Selecting by minimum direct gap among crystals that contain indium

Among 11 crystals that contain indium, I wanted to find one with a minimum direct gap of 0.85 eV, allowing 0.07 eV. Rather than calculating all of them, I computed the minimum direct gap with r2SCAN in the unnamed code for one candidate after another.

I begin with the formation energy of the candidates, known from earlier calculations and given in the table below.

```
candidate	formation energy (eV/atom)
Y3In2N5 (Immm)	-1.1340
GaInCdO4 (R3m)	-1.7234
Sc2Al2InN5 (R3m)	-1.3212
Mg2GaIn3O8 (R-3m)	-2.1667
AlIn4As2P3 (R3m)	-0.4195
GaIn2BiO6 (R3)	-1.6672
GaInN2 (P-3m1)	-0.0862
GaInN2 (R-3m)	0.0089
AlGa2InSb4 (R3m)	-0.2266
InAu7O4 (C2/m)	-0.0672
YGaIn2N4 (Cm)	-0.5582
```

For crystals that contain indium, previous results indicate that the minimum direct gap is mostly smaller when the formation energy is higher. This tells me which candidate to take next.

For Mg2GaIn3O8, the first candidate, I obtain 2.67 eV. Too high. The next choice is therefore AlIn4As2P3, with a higher formation energy of -0.4195 eV/atom. Its result is 0.83 eV. That matches the target of 0.85 eV, and the search among the crystals is complete.